We want the strain along [11-20] under uniaxial stress that brings the volume per atom of Al4NiPt3 (R3) to 14.38 Å³, to within 0.01 Å³. Calculations with PBE in VASP are used to find it. The workflow can run calculations only at -1.5, 0, +1.5 and +3 %.

A first run at 0 % yields 14.31 Å³. The current value is too low. Since stretching a crystal usually gives it more volume, the next setting has to lie on the side that corrects this, which is +1.5 %. It gives 14.38 Å³. The result is within the tolerance, which ends the search.